### Searching among crystals that contain magnesium for a prescribed minimum direct gap

Calculations with VASP 6.6.1, using PBEsol, are performed candidate by candidate in order to find which of 9 crystals that contain magnesium has a minimum direct gap of 6.499 eV, within 0.100 eV. Structural relaxation had been carried out in advance with PBE. Each candidate's mean atomic mass is known from the outset and appears in the table that follows.

```
candidate   structure  mean atomic mass (u)
MgHf2O5          Cmcm                 57.66
Y2MgZrO6       P2_1/c                 38.93
MgSnO3            R32                 38.20
MgZnCdTe3        P3m1                 97.48
MgZn2Se3         P3m1                 65.33
MgZn2O3        Cmc2_1                 33.84
Mg3CdGe4O8         Pm                 37.74
Mg2TiGeO6          R3                 26.51
MgF2             Imma                 20.77
```

The choice is guided by earlier results for crystals that contain magnesium, in which the minimum direct gap is mostly smaller where the mean atomic mass is higher. First in line is Mg2TiGeO6, with a calculated minimum direct gap of 3.187 eV. As the result falls short of the target, the next candidate should have a lower mean atomic mass. MgF2, with 20.77 u, yields 6.510 eV. This crystal therefore meets the requirement, and the search is complete.